# Finding the biaxial strain in the (001) plane that gives WMoSe2S2 (Pm) the right effective hole mass

At what biaxial strain in the (001) plane does WMoSe2S2 (Pm) arrive at an effective hole mass of 0.735 mₑ, give or take 0.005 mₑ? The search below answers this with GFN1-xTB calculations in tblite. Because runs can only be performed at -1, 0, +1 and +2 %, the question comes down to choosing among these settings.

The first run, at 0 %, gives 0.685 mₑ. Too low, then. With just one result there is no telling which way to turn, so the search tries +1 % next and obtains 0.649 mₑ.

A straight line through the last two runs reaches the target at about -1.4 %. The nearest available setting is -1 %, which gives 0.732 mₑ. With that, the target of 0.735 mₑ is met within the tolerance, and three runs turned out to be enough.